Finding the biaxial strain in the (100) plane that gives B4AsN3 (Pmm2) the mean nearest-neighbour distance we want

For B4AsN3 (Pmm2), we look for the biaxial strain in the (100) plane that brings the mean nearest-neighbour distance to 1.6742 Å, within 0.0006 Å. Each run uses MACE-MPA-0 in MACE. We can only run calculations at -0.5, 0, +0.5 and +1 %, so those are the settings we have to work with.

Running first at −0.5 %, we get 1.6620 Å. Right now we are too low. Here the physics helps: stretching a crystal usually moves its atoms apart. That points us to 0 %, which gives 1.6660 Å. The linear estimate from the last two runs puts the target at about +1.02 %. So we go to +1 %, the nearest setting we have, which gives 1.6744 Å. That falls inside the tolerance around the target, and we are done after three runs.